Using GFN1-xTB as run in tblite, calculations are performed for Sn (diamond) at several values of the pressure until its volume per atom lies within 0.050 Å³ of 33.385 Å³. It should be kept in mind that the runs are restricted to the settings 0, 0.5, 1 and 2 GPa.

The initial run is made at 0.5 GPa and gives 34.148 Å³. Pressure lowers the volume per atom, as is known from physics. With the current value too high, this fixes the side on which the next setting lies, and 2 GPa was therefore run. Its result was 33.351 Å³. This result lies close enough to the target, so no further runs are needed.